## Which of the films with (001) faces has the wanted ionisation energy

The task is to find, among 13 films with (001) faces, a crystal with an ionisation energy of 2.649 eV, to within 0.100 eV. Each candidate is calculated separately with r2SCAN+rVV10 in VASP 6.6.1. The atomic positions and cell shapes had already been relaxed with PBEsol. The present calculations start from those structures.

Before we begin, it helps to see what is known. Earlier calculations give the following band gaps for the candidates.

| candidate | crystal structure | film | band gap (eV) |
|---|---|---|---|
| MgZnO2(001) | I4_1/amd | 10.6 Å | 1.939 |
| AlN(001) | – | 10 Å, Al at the surface | 3.771 |
| Sc2Al3N5(001) | – | 10 Å, Sc at the surface | 0.818 |
| PbS(001) | rock salt | 17.7 Å | 1.238 |
| BaLaYHfO6(001) | – | 9 Å, Y at the surface | 3.740 |
| LaTaO4(001) | P2_1/c | 11.5 Å | 4.340 |
| LiI(001) | – | 15 Å, Li at the surface | 5.055 |
| SrZrO3(001) | Pnma | 11.5 Å | 4.283 |
| Sc4InN5(001) | I4/m | 6.8 Å | 1.577 |
| Zr3Hf3Se4O8(001) | – | 8 Å, Se at the surface | 1.893 |
| BaLa2HfO6(001) | – | 9 Å, La at the surface | 3.355 |
| KAgCl2(001) | – | 11 Å, K at the surface | 2.074 |
| RbSO2F(001) | P2_1/m | 13.6 Å | 4.467 |

A trend from earlier results guides the choice. Among films with (001) faces, those whose band gap is larger mostly have an ionisation energy that is higher. We begin with Zr3Hf3Se4O8(001). Its ionisation energy comes out as 6.797 eV. The value is above the target. We therefore choose Sc2Al3N5(001), which has a smaller band gap of 0.818 eV, and obtain 2.622 eV. The result lies within the tolerance, so we have found the crystal we wanted after two runs.